The question is: what biaxial strain in the (001) plane brings the density of Ba2Si (antifluorite) to 4.12 g/cm³, to within 0.01 g/cm³? The calculations use CHGNet 0.3.0+D3(BJ) in the chgnet package. For this question, the set of allowed settings is fixed: -1.5, -0.75, 0, +0.75 and +1.5 %.

The first setting tried is -1.5 %, which gives 4.24 g/cm³. At this point the result is too high. It is known that stretching a crystal usually lowers its density. Applying this, the next setting is -0.75 %, and the run gives 4.20 g/cm³. A linear estimate from the last two runs puts the target near +0.75 %. We use the closest available setting, +0.75 %. It gives 4.15 g/cm³. A straight line through the last two runs reaches the target at about +1.65 %. The nearest available setting is +1.5 %, and it gives 4.12 g/cm³. This result is within the tolerance, and the search ends after four runs.